Which biaxial strain in the (001) plane gives BaZrO3 (cubic perovskite) the wanted minimum direct gap

Search log for BaZrO3 (cubic perovskite): which biaxial strain in the (001) plane gives a minimum direct gap of 4.85 eV, with a tolerance of 0.02 eV? Each point is a G0W0@PBE calculation in VASP 6.6.1. The geometries used here come from an earlier relaxation with PBE. Of all possible settings, only 0, +1.5, +3 and +4.5 % can be used in a run.

Run 1, at +3 %, comes out at 4.58 eV. This falls short of the target, but a single result does not fix the direction, so the second calculation is placed at +1.5 %. It comes out at 4.70 eV.

Drawing a straight line through the two latest results puts the target at about −0.4 %, so 0 % is used as the nearest available setting. Result: 4.84 eV. Close enough to 4.85 eV. Done after three runs.